At which biaxial strain in the (001) plane does the strain normal to the plane of SrVO3 (cubic perovskite) reach -0.81 %, within 0.09 %? To answer this I ran calculations with r2SCAN in VASP. Please keep in mind that the runs are restricted to -1, -0.5, +0.5 and +1 %.

A first run at -1 % gave a value of 0.95 %. It is known that a crystal that is stretched in a plane usually gets thinner across it. As the value was too high, the next run used -0.5 %, and the result was 0.48 %.

Drawing a straight line through the last two results, one arrives at about +0.87 %. The closest setting available is +1 %, and it gave -0.78 %. As this is within the tolerance, no further runs were needed. The search took three runs in total.